**Effect of biaxial strain in the (0001) plane on the volume per atom of Ge (R-3), with a target value in view**

At which biaxial strain in the (0001) plane does the volume per atom of Ge (R-3) reach 21.89 Å³, within 0.02 Å³? I answer this with MACE-MPA-0 calculations in MACE 0.3.16. Runs are available at 0, +0.8, +1.6 and +2.4 % and at no other settings.

I start at 0 % and obtain 21.60 Å³.

My current result is too low, and stretching a crystal usually gives it more volume. I therefore chose +1.6 % and obtained 21.88 Å³.

This result lies within the tolerance of the target, and I stop after two runs.